### Which biaxial strain in the (10-10) plane gives Ru (hcp) the density we want

This search looks for the biaxial strain in the (10-10) plane that gives Ru (hcp) a density of 11.67 g/cm³, within 0.02 g/cm³. All runs use GFN1-xTB in tblite. The available settings are 0, +0.75, +1.5 and +2.25 %, and no others can be run.

Starting at 0 %, we get 11.94 g/cm³. Running +0.75 % next gives 11.81 g/cm³. The choice of side comes from the fact that stretching a crystal usually lowers its density, and the value before it was too high. A linear estimate based on the last two runs lands at about +1.56 %. The run at the nearest setting, +1.5 %, gives 11.68 g/cm³. This falls inside the tolerance, so the search is finished.